**Finding the biaxial strain in the (001) plane that gives LaCo2B2 (I4/mmm) a chosen density**

The task is to find the biaxial strain in the (001) plane at which LaCo2B2 (I4/mmm) has a density of 7.150 g/cm³, within 0.010 g/cm³, using PBEsol in VASP 6.6.1. The choice is limited to -0.8, 0, +0.8 and +1.6 %, since runs are possible only there.

A first run at 0 % yields 7.221 g/cm³. The value so far is too high. Since stretching a crystal usually lowers its density, the next setting is +0.8 %, which gives 7.156 g/cm³. The result is within the tolerance, and no further run is needed.